For CdS (rock salt), we want the share of S replaced by Se that gives a volume per atom of 23.609 Å³ within 0.100 Å³. Calculations with PBE in VASP settle this. We can run the calculations at 0, 25, 50, 75 and 100 %, and at no other settings.

The first run, at 25 %, gives 21.543 Å³. This is too low, and one run does not tell us which way to go. A second run at 0 % gives 20.803 Å³.

A straight line through the two latest results hits the target at about 95 %. The closest setting is 100 %, with a result of 23.670 Å³. That is within the tolerance, which ends the search after three runs.